Calculations with SevenNet-l3i5 in SevenNet determine at which pressure the lattice parameter c of HfTiO4 (I-4m2) comes to 10.00 Å within 0.01 Å. The available settings are limited to 0, 2.5, 5 and 10 GPa.

The search begins at 2.5 GPa, which gives 10.08 Å. So far the result is too high. From physics, pressure usually shortens the lattice parameters. This points to 10 GPa, and the run gives 9.86 Å. From a straight line through the two most recent runs, the target lies at roughly 5.2 GPa. At 5 GPa, the closest available setting, we find 10.01 Å. This lies within the tolerance of the target, and the search ends here.